### Searching crystals of space group P3m1 for a wanted minimum direct gap

Among 9 crystals of space group P3m1, we looked for one with a minimum direct gap of 0.650 eV, within 0.070 eV. The minimum direct gap was calculated with LDA in FLEUR, candidate by candidate. Before these calculations, the structures were relaxed with PBEsol. We already had the mean atomic mass of all candidates. Here it is.

| candidate | mean atomic mass (u) |
|---|---|
| Zn3CdS4 | 54.60 |
| YAlInN3 | 45.45 |
| AlIn3N4 | 53.43 |
| AlGaInP3 | 50.74 |
| Ga3AlAs4 | 66.98 |
| LuAlO3 | 49.99 |
| ScAlInN3 | 38.13 |
| YScAlN3 | 33.81 |
| Sc3AlIn2N6 | 39.63 |

Among crystals of space group P3m1, a higher mean atomic mass had mostly gone with a smaller minimum direct gap in earlier results. We used this to choose.

The first candidate was YAlInN3. Its minimum direct gap came out as 1.874 eV. This was too high. We picked Ga3AlAs4, with a higher mean atomic mass of 66.98 u. The result was 0.388 eV. Fitting a straight line to the last two results gave a mean atomic mass of about 63.18 u. The next run was on Zn3CdS4, with 54.60 u. The value was 1.423 eV. The search ended without a match. The results so far and the search rule put the wanted mean atomic mass between 54.60 u and 66.98 u. No untried candidate lay in that range. The closest result was that of Ga3AlAs4, at 0.388 eV.